The search concerns which of 15 crystals of space group Aem2 has an effective electron mass of 0.286 mₑ to within 0.040 mₑ. Candidates are evaluated one by one using r2SCAN in VASP 6.6.1.

The band gap of each candidate, as known from earlier calculations, is listed in the following table.

```json
[
  {"candidate": "GaH3NF3", "band gap (eV)": 6.27},
  {"candidate": "ZnCd2HgSe2S2", "band gap (eV)": 0.84},
  {"candidate": "MgIn2SnAs4", "band gap (eV)": 0.34},
  {"candidate": "LaMgScO4", "band gap (eV)": 3.96},
  {"candidate": "Zn2GaAgS4", "band gap (eV)": 1.22},
  {"candidate": "LaYMgO4", "band gap (eV)": 4.32},
  {"candidate": "CdCu2GeS4", "band gap (eV)": 0.47},
  {"candidate": "LaMgAlO4", "band gap (eV)": 3.17},
  {"candidate": "Al2CuAgTe4", "band gap (eV)": 0.61},
  {"candidate": "Al2Ga2SbAs2P", "band gap (eV)": 1.02},
  {"candidate": "MgZnCdHgTe4", "band gap (eV)": 1.13},
  {"candidate": "Mg2AlAgS4", "band gap (eV)": 2.22},
  {"candidate": "ZnBeGeSnP4", "band gap (eV)": 0.74},
  {"candidate": "ZnIn2S4", "band gap (eV)": 1.94},
  {"candidate": "Cu2HgSiTe4", "band gap (eV)": 0.36}
]
```

Among crystals of space group Aem2, a larger effective electron mass has mostly been found together with a larger band gap in earlier work. The selection is guided accordingly. Al2CuAgTe4 is calculated first and gives 0.172 mₑ. The result lies below the target, and the next candidate is therefore MgZnCdHgTe4, whose band gap is larger at 1.13 eV. A value of 0.102 mₑ is obtained. Contrary to expectation, the result for MgZnCdHgTe4 departs further from the target. The band gap thus provides only a partial guide, and the search goes on. A larger band gap is sought next because the value is too low, and ZnIn2S4, with a band gap of 1.94 eV, gives 0.221 mₑ. From a straight line through the two most recent results, a band gap of about 2.38 eV is expected to meet the target. Mg2AlAgS4 (2.22 eV) comes closest among those left and gives 0.263 mₑ. The target of 0.286 mₑ is thus met by this crystal, and no further candidates were examined.